The problem is to find which of 12 crystals of space group P-62m has a maximum zone-centre phonon frequency without LO shift of 467 cm⁻¹, within 20 cm⁻¹. The maximum zone-centre phonon frequency without LO shift is calculated with PET-MAD-S 1.6 in UPET, for one candidate at a time. We begin from the values of volume per atom found in earlier calculations, which are given for each candidate in the table.

```
candidate,volume per atom (Å³)
Y3GeF5,17.6
Rb5AgSe3,40.8
Ta3V7C6,10.4
CaBPF10,11.9
NaSrP,25.3
ScTa5,19.1
Rb5AuSe3,41.4
Ti3In3Ir2,17.7
ScIrSb,19.0
CaZrAg2Pb2,23.7
Rb5CuSe3,40.1
Ca3Ag3AsP2,20.4
```

Since earlier results for crystals of space group P-62m show that a larger volume per atom mostly accompanies a lower maximum zone-centre phonon frequency without LO shift, we let the volume per atom guide the choice.

We begin with Rb5CuSe3, for which the calculation gives 182 cm⁻¹.

Since the value is too low, the next candidate should have a smaller volume per atom. We choose CaZrAg2Pb2 (23.7 Å³), which gives 220 cm⁻¹.

This is too low, so a crystal with a smaller volume per atom is taken next: CaBPF10, with a volume per atom of 11.9 Å³. It gives 1108 cm⁻¹.

From a linear estimate based on the last two results, the target should lie at a volume per atom of about 20.4 Å³. The nearest candidate left is Ca3Ag3AsP2 (20.4 Å³), which gives 259 cm⁻¹.

Assuming a straight-line relation between the last two results, we arrive at a volume per atom of about 18.3 Å³. Taking Ti3In3Ir2, at 17.7 Å³ the nearest remaining, we find 335 cm⁻¹.

As the result is too low, we proceed to Y3GeF5, whose volume per atom of 17.6 Å³ is smaller. The calculation gives 379 cm⁻¹.

The closest result of the search was 379 cm⁻¹, obtained for Y3GeF5. It does not complete the exercise, however. The rule applied throughout, combined with the results so far, confines the wanted volume per atom to the interval from 11.9 Å³ to 17.6 Å³, and no untried candidate has a value there. After six runs, the search is ended without a crystal being found.